For BaMg2Sb2 (P-3m1), we search for the pressure that gives a band gap of 1.28 eV, with a tolerance of 0.01 eV. The calculations use HSE06@PBE in GPAW. The crystal structures had been relaxed with PBEsol before these calculations. Calculations are limited to this set: 0, 1.5, 3 and 4.5 GPa.

We start at 4.5 GPa and get 1.24 eV. The first run, at the outermost setting, gave a value that is too low. With that, the search can only move in one direction. Next comes 3 GPa, with a result of 1.28 eV. This is within the tolerance of the target, so the search stops here.